Screening the effective electron mass of crystals that contain niobium

To find a crystal with an effective electron mass of 1.905 mₑ within 0.060 mₑ among 13 crystals that contain niobium, candidates are calculated one after another with PBE in CP2K. Structural relaxation preceded these calculations and used PBEsol.

For each candidate, the band gap is known from earlier calculations and appears in the following table.

| candidate | band gap (eV) |
|---|---|
| Ta2NbN5 (Cmc2_1) | 1.0 |
| Sr2NbBiO6 (Pmm2) | 1.3 |
| TaNbAl2O8 (P2) | 3.4 |
| Nb2Te2O9 (Fdd2) | 2.8 |
| Li2NbSbO6 (R-3) | 2.8 |
| NbSn2SbO6 (Amm2) | 1.2 |
| ScNbSn2O6 (P4/mmm) | 1.1 |
| LuNbO4 (P2_1) | 2.6 |
| NbSn2BiO6 (Pmm2) | 1.6 |
| Nb2PbO6 (R3) | 2.7 |
| Li4TaNb2BiO12 (C2) | 1.6 |
| Nb2Sn2Pb4O13 (Imm2) | 1.4 |
| Ca3Nb4Pb3S16 (C2/m) | 1.4 |

The choice is guided by earlier results for crystals that contain niobium: in these, a larger band gap mostly comes with a larger effective electron mass.

1. The search opens with Nb2Te2O9, at 1.137 mₑ.
2. The value is too low, which points to a larger band gap. The next candidate, TaNbAl2O8 at 3.4 eV, gives 1.884 mₑ.

This crystal meets the target of 1.905 mₑ, so the search ends after two runs.